The following question is considered: at which strain along [001] under uniaxial stress is a minimum direct gap of 2.66 eV obtained for ZrHfTi2O8 (Pmm2), within 0.01 eV? It is answered by calculations with r2SCAN+SOC in the unnamed plane-wave code. The geometries had been obtained in advance by relaxation with PBEsol. The settings open to calculation are restricted to 0, +1.2, +2.4 and +3.6 %.

A value of 2.63 eV results from the first run, at 0 %. The first run was made at the outermost setting available, and the value it gave lies below the target. Only settings on one side therefore remain, and the next run is made at +1.2 %, which gives 2.66 eV. The tolerance is thereby met, and no further runs are needed.